## Selecting among crystals that contain oxygen by effective hole mass

This section identifies which of 12 crystals that contain oxygen reaches an effective hole mass of 2.582 mₑ to within 0.070 mₑ. Each candidate is calculated in turn with PBEsol in CP2K 2026.2. Prior to these calculations, the structures were relaxed with HSE06.

Earlier calculations provide the minimum direct gap of each candidate, listed as follows.

| candidate | structure | minimum direct gap (eV) |
|---|---|---|
| LuAl2BiO6 | P4/mmm | 2.959 |
| Ba3MoO6 | C2/m | 2.402 |
| Zn2SiSnO6 | R3 | 2.506 |
| LuYAl2O6 | P4/mmm | 3.149 |
| Mg2V2O7 | C2/m | 2.853 |
| HfCd4SiO8 | P2/m | 1.192 |
| LaLuAl2O6 | P4/mmm | 3.273 |
| Ba3Zr2PbO9 | P-3m1 | 3.337 |
| Cd4SiSnO8 | P2/m | 0.670 |
| Zn2GeSnO6 | R3 | 1.969 |
| Ba3Zr2TiO9 | P-3m1 | 2.672 |
| SrCaO2 | P-3m1 | 3.252 |

Earlier results for crystals that contain oxygen show that those with a larger minimum direct gap mostly have a smaller effective hole mass. This guides the choice of candidates.

1. Ba3MoO6 is calculated first and gives an effective hole mass of 1.823 mₑ.
2. To raise the result, we select HfCd4SiO8, with a smaller minimum direct gap of 1.192 eV. Its value is 2.588 mₑ.

HfCd4SiO8 meets the target with 2.588 mₑ, after two runs.